## Search over pressure for a target volume per atom in AlGa2InSb4 (Cm)

At which pressure does the volume per atom of AlGa2InSb4 (Cm) reach 28.286 Å³, within 0.200 Å³? Calculations with PBE in GPAW answer this question. At present, runs can be set up at 0, 1.5, 3, 4.5 and 6 GPa only.

With the first setting, 0 GPa, the value is 31.439 Å³. Because pressure lowers the volume per atom, a value that is too high calls for a move toward 1.5 GPa. The run there gives 30.473 Å³. From a linear estimate through the last two runs, the target lies at about 4.9 GPa. The closest setting, 4.5 GPa, gives 28.904 Å³. A straight line through the last two runs reaches the target at about 5.7 GPa. The nearest available setting is 6 GPa, which gives 28.273 Å³. With this, the search is complete after four runs.

All runs described above are listed below in the order in which they were made.

| pressure (GPa) | volume per atom (Å³) |
|---|---|
| 0 | 31.439 |
| 1.5 | 30.473 |
| 4.5 | 28.904 |
| 6 | 28.273 |